For Al3AsPN (Imm2), which strain along [010] under uniaxial stress gives a band gap of 0.294 eV, to within 0.008 eV? Calculations with WC, run in GPAW 26.7.0, will tell us. Before these calculations, all structures were relaxed using r2SCAN. The runs are restricted to -1, -0.5, 0, +0.5 and +1 %, and no other settings can be used.

At 0 %, the first calculation gives 0.420 eV.

This lies above the target, and one point alone does not tell us which way to move. At -0.5 % we obtain 0.375 eV.

From a straight line through the two most recent points, the target lies near -1.40 %. At -1 %, the nearest available setting, the result is 0.290 eV.

That is within the tolerance, so the search finishes after three runs.

All of the runs mentioned in this section are set out in the table below, in order of when they were carried out.

```
strain (%)  band gap (eV)
0                   0.420
-0.5                0.375
-1                  0.290
```